Tuning the gap between filled and empty levels of Si3SnO8 (C2/m) by share of O replaced by N

The aim is to determine at which share of O replaced by N the gap between filled and empty levels of Si3SnO8 (C2/m) reaches 2.97 eV, within 0.09 eV. This is addressed with calculations at the PBE level in CP2K. Calculations are available only at 0, 4.17, 6.25 and 12.5 %.

A first calculation at 4.17 % yields 1.48 eV. The value lies below the target, but with only one point the direction in which to proceed is undetermined. A run at 12.5 % gives 1.07 eV. The last step moved the value away from the target. The next run is therefore made on the other side, at 0 %, and gives 2.91 eV. This lies within the tolerance, and no further runs are required.